Sought: the pressure at which TiSnPb2O6 (P4mm) has a mean nearest-neighbour distance of 2.1086 Å, within 0.0010 Å. Calculations with LAK in VASP 6.6.1. Runs are possible only at 0, 3, 6 and 12 GPa.

At 0 GPa the value is 2.1160 Å. The result is too high, and pressure usually brings the atoms closer together. The search therefore continues with 6 GPa, giving 2.1065 Å. The runs at 0 GPa and 6 GPa bracket the target. Next, 3 GPa between them, giving 2.1120 Å. The target 2.1086 Å lies between the results for 3 GPa and 6 GPa, yet both miss the tolerance. The nearest is 6 GPa, at 2.1065 Å. Interpolating linearly gives roughly 4.9 GPa.

Each run above, listed in sequence:

| pressure (GPa) | mean nearest-neighbour distance (Å) |
|---|---|
| 0 | 2.1160 |
| 6 | 2.1065 |
| 3 | 2.1120 |